### Adjusting pressure to obtain a given lattice parameter c for Ni3PtSi3Ge (Pm)

The aim is to find, by calculation with PBEsol in VASP 6.6.1, the pressure for which the lattice parameter c of Ni3PtSi3Ge (Pm) equals 5.63 Å within 0.01 Å. Calculations are available at 0, 3, 6 and 9 GPa and at no other settings.

The first run, at 0 GPa, gives 5.74 Å. It is known that pressure usually shortens the lattice parameters. Given a value that is too high, the search turns to 3 GPa, where the result is 5.70 Å.

Drawing a straight line through the two latest points, one expects the target at roughly 8.3 GPa. At 9 GPa, the nearest setting available, the calculation gives 5.63 Å. This lies within the tolerance of the target, and the search ends after three runs.